Tuning the electron affinity of CaO (rock salt) by thickness of a film with (110) faces

Using CP2K with PBE, we searched for the thickness of a film with (110) faces that brought the electron affinity of CaO (rock salt) to 1.29 eV, within a tolerance of 0.01 eV. Only the settings 3.4, 6.8, 10.2 and 13.7 Å were available for the calculations.

At 10.2 Å, the initial run resulted in 1.31 eV. As the value lay above the target and its dependence on the setting was not yet known, a second point at 3.4 Å was calculated. It gave 1.40 eV.

Since the last change led away from the target, we reversed the direction to 13.7 Å and obtained 1.29 eV. With this value within the tolerance, the search ended.